# Searching crystals that contain magnesium for a target minimum direct gap

Candidates from a set of 8 crystals that contain magnesium are calculated one at a time with WC in FLEUR, until one shows a minimum direct gap of 4.2 eV within 0.1 eV. A relaxation with PBE+D3(BJ) provides the crystal structures used here. The table collects the mean atomic mass of the candidates, which we know before starting.

```
candidate          mean atomic mass (u)
Mg2ZnCl6 (C2/m)                   36.30
MgZnCl4 (C2/m)                    38.58
MgF2 (CdI2 type)                  20.77
MgBr2 (CdI2 type)                 61.37
MgI2 (CdI2 type)                  92.70
MgIBr (P3m1)                      77.04
MgCl2 (CdI2 type)                 31.74
MgHgI4 (P2_1/m)                  122.08
```

The choice follows a trend from earlier results for crystals that contain magnesium: those with a higher mean atomic mass mostly show a smaller minimum direct gap.

1. For MgZnCl4, the first candidate, we obtain a minimum direct gap of 4.4 eV.
2. The value exceeds the target, and we choose MgBr2, whose mean atomic mass is higher at 61.37 u. It gives 4.3 eV.

With this result, the search finds the crystal that matches the target of 4.2 eV.